For Ga2SeS (P6_3mc), we are looking for the strain along [1-100] under uniaxial stress that gives a band gap of 0.829 eV within 0.020 eV. Each run is a PBE+D3 calculation in SIESTA. The available settings are -2, -1, 0, +1 and +2 %, and nothing in between can be run.

First up is the run at 0 %, which gives 1.009 eV.

Too high so far. To see which way the value moves, we ran a second point at -2 % and got 1.184 eV.

Following a straight line through the last two runs, the target should be near +2.1 %. At +2 %, the nearest setting available, we get 0.834 eV.

That result falls inside the tolerance, which completes the search.

Here are all the runs so far, in the order they were made.

```
strain (%)  band gap (eV)
0                   1.009
-2                  1.184
2                   0.834
```